Matching a target maximum zone-centre phonon frequency without LO shift within crystals of space group P-3m1

We ask which of 13 crystals of space group P-3m1 has a maximum zone-centre phonon frequency without LO shift of 410.37 cm⁻¹, within 70.00 cm⁻¹, and calculate the maximum zone-centre phonon frequency without LO shift one candidate at a time with r2SCAN in VASP. The following table collects the mean nearest-neighbour distance of the candidates, taken from earlier calculations.

```
candidate  mean nearest-neighbour distance (Å)
Mg3Sb2                                  2.8793
Cs2PtC2                                 2.2360
Rb2PtC2                                 2.1654
K2PtC2                                  2.1046
AlInAs2                                 2.6979
KTlCl2                                  3.1628
AlAuTe2                                 2.8830
KTlI2                                   3.5439
Mg2CdN2                                 2.1799
Cd3Te2Se                                2.9581
Y3Sc2InN6                               2.3478
CoNiTe2                                 2.6134
Al3Ru2                                  2.4949
```

Earlier results for crystals of space group P-3m1 show that those with a larger mean nearest-neighbour distance mostly have a lower maximum zone-centre phonon frequency without LO shift. This guides the choice of candidates. Rb2PtC2 comes first and gives 1823.72 cm⁻¹. Since the value lies above the target, we choose a larger mean nearest-neighbour distance and calculate KTlCl2 (3.1628 Å), which gives 159.69 cm⁻¹. A linear estimate from the last two results suggests a mean nearest-neighbour distance of about 3.0125 Å. Among those left, Cd3Te2Se is nearest, at 2.9581 Å. Its result is 140.14 cm⁻¹. With Cd3Te2Se, the value moves away from the target despite the rule of thumb. The mean nearest-neighbour distance is thus not the only factor, and we go on. Since the value lies below the target, we choose a smaller mean nearest-neighbour distance and calculate AlInAs2 (2.6979 Å), which gives 267.45 cm⁻¹. A linear estimate from the last two results suggests a mean nearest-neighbour distance of about 2.4058 Å. Among those left, Y3Sc2InN6 is closest with 2.3478 Å. Its result is 610.52 cm⁻¹. From a linear estimate, the target lies at a mean nearest-neighbour distance of about 2.5521 Å. Among the candidates left, Al3Ru2 is closest with 2.4949 Å, giving 371.64 cm⁻¹. That matches the target of 410.37 cm⁻¹, and the search stops after six runs.